Locating the pressure at which Na6AsPO8 (P23) attains a given mean nearest-neighbour distance

Using PBEsol in VASP, we determined the pressure required for the mean nearest-neighbour distance of Na6AsPO8 (P23) to equal 1.8487 Å within 0.0030 Å. Runs are available at 0, 2.5, 5 and 7.5 GPa and at no other settings.

We began at 0 GPa, which yielded 1.8894 Å. The current result was too high, and given that pressure usually brings the atoms closer together, the appropriate next setting was 2.5 GPa. This run returned 1.8713 Å.

From a linear estimate through the last two runs, the target should be reached at roughly 5.6 GPa. At 5 GPa, the closest accessible setting, the value was 1.8565 Å. The change was in the correct direction but insufficient, and we therefore proceeded to 7.5 GPa, which yielded 1.8438 Å. Although the target of 1.8487 Å is bracketed by the results for 5 GPa and 7.5 GPa, two neighbouring settings, neither lies within the tolerance, so the search stops without a match. The closest result is 1.8438 Å, obtained with 7.5 GPa. Interpolating linearly, the target would be reached at roughly 6.5 GPa.